On the dependence of the lattice parameter a of Ge3N4 (P6_3/m) on share of N replaced by O

The question taken up next concerns Ge3N4 (P6_3/m): which share of N replaced by O gives it a lattice parameter a of 7.991 Å, to within 0.004 Å? It is settled by calculations with PET-MAD-S 1.6+D3(BJ) in UPET. Calculations are available at 0, 3.12, 6.25 and 12.5 % and at no other settings.

The search opens with a run at 3.12 %, which gives 8.008 Å. Because one result cannot indicate the direction, and this one lies above the target, a second point at 12.5 % is calculated. It comes out at 7.952 Å.

Drawing a straight line through the two latest points, one expects the target at roughly 6.0 %. At 6.25 %, the nearest setting available, the calculation gives 7.992 Å. This lies within the tolerance of the target, and the search ends after three runs.